The aim was to find which of 8 crystals of two elements has a density of 12.77 g/cm³ to within 0.50 g/cm³. Candidates were calculated one after another with UPET at the PET-OMAD-S level. The table below summarizes the mean atomic mass of the candidates, which was known prior to the search.

| candidate | structure | mean atomic mass (u) |
|---|---|---|
| Si15C | Amm2 | 27.1 |
| Cu2Au | I4/mmm | 108.0 |
| HfGe2 | Cmcm | 107.9 |
| ZrS | WC type | 61.6 |
| LiMg3 | Fm-3m | 20.0 |
| TaW3 | P2/m | 183.1 |
| K3As | P6_3/mmc | 48.1 |
| Ca2Sb | I4/mmm | 67.3 |

For crystals of two elements, earlier results indicate that the density is mostly higher when the mean atomic mass is higher. This relation was applied in selecting the candidates. For Ca2Sb, the first candidate, the density was calculated as 3.67 g/cm³. As the value was too low, Cu2Au was taken next because of its higher mean atomic mass of 108.0 u. A value of 13.54 g/cm³ was obtained. Fitting a straight line to the last two results pointed to a mean atomic mass of about 104.8 u. Next was HfGe2, with 107.9 u, the nearest available. Result: 10.28 g/cm³. The search did not yield the wanted crystal. According to the rule followed and the results collected, its mean atomic mass should lie between 107.9 u and 108.0 u. No candidate that remains untried has a mean atomic mass in this interval. The closest result was obtained for Cu2Au, for which 13.54 g/cm³ was computed.